Solution sheet: mean nearest-neighbour distance of crystals that contain gallium

Which of 12 crystals that contain gallium has a mean nearest-neighbour distance of 2.019 Å, within 0.020 Å? The mean nearest-neighbour distance is calculated for one candidate at a time, with PBE in the unnamed code. The mean atomic mass of each candidate is already known:

| candidate | structure | mean atomic mass (u) |
|---|---|---|
| Ga3As2P | P3m1 | 65.00 |
| Ga2AsN | P-4m2 | 57.09 |
| GaIn2N3 | Cmc2_1 | 56.90 |
| LiGaTe2 | R3m | 82.97 |
| AlGa3In2N6 | P3m1 | 45.82 |
| GaInO3 | R-3c | 46.51 |
| Al2Ga2Sb3As | Fmm2 | 79.20 |
| Al3Ga3Ni2Pt2 | Pm | 79.77 |
| Ga4SbAs2P | Cm | 72.68 |
| Al2GaInAs2P2 | R3m | 56.29 |
| ScGaIn2N4 | I-4 | 50.04 |
| AlGaAsN | R3m | 46.41 |

Earlier results for crystals that contain gallium help here. In these, the mean nearest-neighbour distance is mostly larger when the mean atomic mass is higher. The first candidate is Ga4SbAs2P. Its mean nearest-neighbour distance comes out as 2.459 Å. Above the target. The next candidate, GaInO3, has a lower mean atomic mass of 46.51 u. It gives 2.023 Å. The result meets 2.019 Å. This is the crystal we sought, found after two runs.